Solving for the biaxial strain in its plane at which Bi2Se3 (single layer) reaches a target ionisation energy

The question is at which biaxial strain in its plane the ionisation energy of Bi2Se3 (single layer) reaches 6.544 eV. A tolerance of 0.008 eV is allowed. Calculations with HSE06 in VASP answer it. The crystal structures were relaxed beforehand with PBE. The search is limited to the settings 0, +1, +2 and +3 %.

The first run is at 0 %. It gives 6.433 eV. An extreme setting was tried first. The value there is too low. Only one direction is left open. Setting +1 % is run next. It yields 6.479 eV. The linear estimate from the last two runs is about +2.4 %. We run the nearest setting, +2 %. The result is 6.521 eV. A linear estimate puts the target at about +2.5 %. The closest setting we can use is +3 %. This yields 6.561 eV. The search ends without a match. Neighbouring settings +2 % and +3 % bracket the target 6.544 eV. Both results lie outside the tolerance. Setting +3 % comes closest, with 6.561 eV. Interpolating between the two gives about +2.6 %.